The target was a band gap of 3.92 eV, within 0.20 eV. The candidates were 14 crystals of space group P-1. I calculated one at a time, with LAK in VASP. I didn't relax the structures with the method used here. They had been relaxed with r2SCAN beforehand. The mean atomic mass is already known for every candidate. Here it is:

```
candidate     mean atomic mass (u)
HfTiTaRuO8                    53.0
BaGe2O5                       45.3
YSc6GaN8                      33.8
V2AlBiO8                      38.8
HfTiTa4Nb2C8                  77.0
MgGe2O5                       31.2
ZrTa8Nb                      163.2
NaP3H2O9                      17.5
ZnGe2O5                       36.3
TaNbW2Si8                     72.2
AlCu                          45.3
NaAs3H2O9                     26.3
SrGe2O5                       39.1
NaSb3H2O9                     35.6
```

The choice follows a trend seen for crystals of space group P-1: where the mean atomic mass is higher, the band gap is mostly smaller.

The first run was for V2AlBiO8. It gave a band gap of 2.35 eV.

That is too low, so I picked a crystal with a lower mean atomic mass: NaP3H2O9, at 17.5 u. It gave 6.48 eV.

The last two results, on a straight line, call for a mean atomic mass near 30.7 u. Among the remaining crystals, MgGe2O5 is closest with 31.2 u. Its result was 3.72 eV.

This one fits, so I stopped here.